I looked for a crystal among 12 films that contain indium with a surface energy of 0.61 J/m² within 0.05 J/m², calculating one candidate at a time with MACE-MPA-0+D3(BJ) in MACE 0.3.16. The mean nearest-neighbour distance for each candidate, from earlier calculations:

```
candidate        crystal structure    film  mean nearest-neighbour distance (Å)
ScInN2(11-20)                 P3m1   5.3 Å                               2.0455
InN(11-20)                wurtzite   3.5 Å                               2.0824
AlIn2Cu3O6(100)               C2/m  21.4 Å                               1.8980
Ga4InP5(11-20)                 R3m   5.9 Å                               2.3455
YSc2In3N6(100)                C2/m  14.7 Å                               2.2169
In2AsP(11-20)                  R3m   4.3 Å                               2.5356
InCuO2(11-20)             P6_3/mmc   8.3 Å                               1.9165
Ga2InN3(010)                    Cm   5.0 Å                               1.9248
AlInCdO4(11-20)                R3m   6.7 Å                               1.9716
In5SbAs2P2(100)              I-4m2   6.5 Å                               2.5945
ScInO3(100)                   C2/m  23.0 Å                               2.0662
In2Ag3BiO6(010)               C2/m  10.2 Å                               2.1176
```

The choice of candidates rests on earlier results for films that contain indium: those with a larger mean nearest-neighbour distance mostly have a lower surface energy.

The first candidate is ScInO3(100), with a surface energy of 1.20 J/m². Too high. I moved to a larger mean nearest-neighbour distance with Ga4InP5(11-20) (2.3455 Å), which gives 0.91 J/m². Since the value is too high, the next choice is In2AsP(11-20), whose mean nearest-neighbour distance is larger at 2.5356 Å. The result is 0.63 J/m². This is the crystal in question. The search is finished after three runs.